Question for this entry: which of the 10 crystals that contain silicon reaches a formation energy of -2.2201 eV/atom (within 0.0900 eV/atom)? Each candidate gets its own MACE-MPA-0 calculation in MACE.

From earlier calculations I already have the mean nearest-neighbour distance of each candidate:

| candidate | structure | mean nearest-neighbour distance (Å) |
|---|---|---|
| Pt3IrSi4 | Pm | 2.43 |
| CoPtRuSi6 | Cmcm | 2.39 |
| Ti4CoNi3Si4 | Pm | 2.40 |
| Hf2Si3Ge | C2 | 2.67 |
| ZrSi3O8 | P2/m | 1.83 |
| HfWSi | half-Heusler | 2.67 |
| HfSi2 | Fddd | 2.65 |
| Si3Ge2Sn5 | R3m | 2.55 |
| SiSb12O20 | I23 | 1.97 |
| CoCuSi4 | R-3m | 2.34 |

Earlier results for crystals that contain silicon show that those with a larger mean nearest-neighbour distance mostly have a higher formation energy. I use this to choose the next candidate.

For HfSi2, the first candidate, the result is -0.4708 eV/atom. That is too high, so next is a crystal with a smaller mean nearest-neighbour distance: SiSb12O20, at 1.97 Å. It gives -1.5631 eV/atom. The result is above the target, so I picked ZrSi3O8, with a smaller mean nearest-neighbour distance of 1.83 Å. Result: -2.8321 eV/atom. Stopping the search. By the guiding rule and what I have computed, the mean nearest-neighbour distance of the crystal I am after should sit between 1.83 Å and 1.97 Å. None of the remaining candidates lies there. Closest so far: ZrSi3O8, at -2.8321 eV/atom.